Calculations with SevenNet-0 in SevenNet 0.13.0 are used to find the biaxial strain in the (010) plane that brings the volume per atom of Ni2PdPtSi4 (Pm) to 13.834 Å³ within 0.008 Å³. Calculations are available only at the following settings: -2, -1, 0, +1 and +2 %.

At -2 %, the initial run gives 13.698 Å³. The value so far is too low. Since stretching a crystal usually gives it more volume, the next run uses 0 %, which gives 13.799 Å³.

A linear estimate from the last two runs places the target near +0.7 %. The run is therefore made at +1 %, the closest available setting, and gives 13.835 Å³. This satisfies the tolerance, and the search is concluded.

The following table records all runs described above, in chronological order.

| strain (%) | volume per atom (Å³) |
|---|---|
| -2 | 13.698 |
| 0 | 13.799 |
| 1 | 13.835 |